## A hunt through crystals that contain barium for a given formation energy

Among 10 crystals that contain barium, we seek one whose formation energy is −2.60 eV/atom, within 0.10 eV/atom. Calculations with AM05 in SIESTA 5.4.2 check the candidates one at a time. For each candidate, the mean nearest-neighbour distance comes from earlier calculations. They are listed here.

```
candidate    structure  mean nearest-neighbour distance (Å)
BaTi2PbO6       P4/mmm                                 2.14
BaSr2Ti3O9       P-3m1                                 2.12
BaTi2PbO6         Amm2                                 2.04
BaGa2Te4          Cccm                                 2.78
BaPb3       Cu3Au type                                 3.59
BaCd2Sb2         P-3m1                                 3.02
BaPb              Cmcm                                 3.39
BaSrNiMoO6       F-43m                                 2.11
Ba2ZrTiO6         P4mm                                 2.14
Ba2ScTaO6       P4/mmm                                 2.16
```

A rule of thumb guides the next pick. In earlier results for crystals that contain barium, those with a larger mean nearest-neighbour distance mostly have a higher formation energy.

For BaSr2Ti3O9, the first candidate, the formation energy is −3.37 eV/atom. Too low. BaGa2Te4 has a larger mean nearest-neighbour distance, namely 2.78 Å, so it comes next. It gives −0.81 eV/atom. A straight line through the last two results puts the target at a mean nearest-neighbour distance of about 2.32 Å. Of the crystals left, Ba2ScTaO6 comes closest, at 2.16 Å. It gives −3.36 eV/atom. The search ends here without a match. Going by the results so far and the rule behind the search, the wanted crystal should have a mean nearest-neighbour distance between 2.16 Å and 2.78 Å. None of the untried candidates falls in that range. The closest result came from Ba2ScTaO6, at −3.36 eV/atom.